### Finding the strain along [001] under uniaxial stress that gives ZrRuSi (Pnma) its wanted transverse strain

For ZrRuSi (Pnma), we search for the strain along [001] under uniaxial stress that brings the transverse strain to -1.02 %, within 0.10 %. Each run uses PBEsol in the unnamed code. Only the settings -2.4, -1.2, +1.2 and +2.4 % are available for a run, and the search stays within them.

A first run at -2.4 % returns 1.07 %. At this point the value is too high. The next run uses +1.2 %, because a crystal that is stretched in one direction usually shrinks across it, and it gives -0.52 %. A straight line through the last two runs reaches the target at about +2.3 %. The nearest available setting is +2.4 %, and it gives -1.04 %. This meets the target of -1.02 % within the tolerance, after three runs in total.